Finding the biaxial strain in its plane that gives GeBiSbTe4 (single layer) a target band gap

Using PBE in the unnamed plane-wave code, I searched for the biaxial strain in its plane that gives GeBiSbTe4 (single layer) a band gap of 0.156 eV, within 0.020 eV. The available settings are -2, -1, 0, +1 and +2 %, and I have no runs between them.

At 0 %, the first result is 0.339 eV. That is too high, and from one run I cannot tell which way to go, so I make a second run at +1 %. It gives 0.253 eV. Drawing a straight line through the last two results, I expect the target at about +2.1 %. At +2 %, the nearest setting, I get 0.152 eV. This result is within the tolerance, which ends the search after three runs.